The aim here is to identify, among 10 crystals of three elements, a crystal whose effective hole mass equals 0.4 mₑ within 0.1 mₑ. Candidates are calculated one after another with LDA in FLEUR. The structures used here are those obtained from a previous relaxation with rVV10. For each candidate, the band gap has been determined in earlier calculations. These values are collected below.

```
candidate          band gap (eV)
CdSnO2 (P4/nmm)            1.044
Ge2As2Te5 (P-3m1)          0.302
GePbO2 (P4/nmm)            1.445
SiGeP2 (P3m1)              0.807
Sc2Ge2Te5 (P-3m1)          0.694
MoTeSe (P6_3mc)            0.638
Sc4GeTe7 (P-3m1)           0.460
Sc2Ge2Se5 (P-3m1)          0.753
GeBi2Te4 (R-3m)            0.486
SnPb2I6 (P-3m1)            1.784
```

The choice is guided by a trend in earlier results for crystals of three elements: those with a larger band gap mostly show a larger effective hole mass. The search begins with Ge2As2Te5, whose effective hole mass is calculated to be 0.1 mₑ. Being too low, this value points to a crystal with a larger band gap. Sc2Ge2Te5, with 0.694 eV, is calculated next and gives 0.8 mₑ. A straight line through the last two results places the target at a band gap of about 0.470 eV. Of the remaining candidates, Sc4GeTe7 comes closest, with 0.460 eV, and gives 0.4 mₑ. The result matches the target of 0.4 mₑ, so this crystal is the one sought.